## Finding the pressure that gives Al2HgTe4 (I-4) a chosen lattice parameter a

At what pressure does the lattice parameter a of Al2HgTe4 (I-4) come to 5.90 Å, within 0.01 Å? I answered this with LDA calculations in SIESTA. The calculations were limited to the settings 0, 1, 2 and 4 GPa. Any answer therefore refers to one of these values rather than to a point in between.

Starting at 4 GPa gives a value of 5.83 Å. It is known that pressure usually shortens the lattice parameters. As the result up to this point was too low, this pointed towards 1 GPa, which gave 5.95 Å.

A linear estimate based on the last two runs gives about 2.2 GPa. The nearest available setting is 2 GPa, and there the result is 5.90 Å. As this falls within the tolerance, no further runs were needed.